To identify which of 10 crystals of space group Imm2 has a minimum direct gap of 2.0 eV within 0.1 eV, we calculate the candidates one at a time with revTPSS in VASP. A relaxation with PBE provides the crystal structures used here. The table collects the mean atomic mass of the candidates, which we know before starting.

| candidate | mean atomic mass (u) |
|---|---|
| Y2AlIn2N5 | 50.4 |
| SrTiAl2O6 | 28.5 |
| AlGa2P3 | 43.2 |
| Cd3TeSeS | 96.0 |
| AlGa2Sb3 | 88.6 |
| Al2B3PN4 | 17.3 |
| Al2GaP2N | 33.3 |
| AlGa2N3 | 34.7 |
| AlGa2Sb2As | 80.8 |
| LiNO2 | 13.2 |

Among crystals of space group Imm2, a higher mean atomic mass mostly goes with a smaller minimum direct gap in earlier results. We use this trend to choose the next candidate.

The first candidate, AlGa2N3, gives 2.2 eV.

Being above the target, this points to a crystal with a higher mean atomic mass, and AlGa2P3, at 43.2 u, yields 2.0 eV.

With this result, the search finds the crystal that matches the target of 2.0 eV.